# Adjusting the thickness of a film with (010) faces to set the minimum direct gap of MgCd2Te2Se (Cm)

To find the thickness of a film with (010) faces for which the minimum direct gap of MgCd2Te2Se (Cm) equals 1.84 eV within 0.02 eV, we run a series of PBE calculations in GPAW 26.7.0. Before these calculations, all structures were relaxed with r2SCAN. Runs are only possible at the following settings: 4.5, 6.7, 9 and 11.2 Å.

The first run, at 11.2 Å, gives 1.68 eV. With the first run already at an end of the range and its value too low, there was just one direction left to go. Moving that way to 6.7 Å gave 1.84 eV. With the result inside the tolerance around the target of 1.84 eV, the search is complete.